Finding the pressure that gives Ba4Zr3TiO12 (P4/mmm) the wanted change in volume per atom

To find the pressure that brings the change in volume per atom of Ba4Zr3TiO12 (P4/mmm) to -2.925 %, within a tolerance of 0.200 %, a sequence of PET-MAD-S 1.6 calculations was run with UPET 0.3.1. Only the settings 2, 4, 6 and 8 GPa are accessible to the calculations, which restricts the comparison to these points.

The search begins at 4 GPa, where the result is -2.398 %. Being too high, the value calls for a second run to find the direction, and at 6 GPa this yields -3.488 %. The target of -2.925 % falls between the results for 4 GPa and 6 GPa, two neighbouring settings, and since neither is within the tolerance, the search concluded without a match. The closest result is that of 4 GPa, at -2.398 %, while a straight line between the two points meets the target at about 5.0 GPa.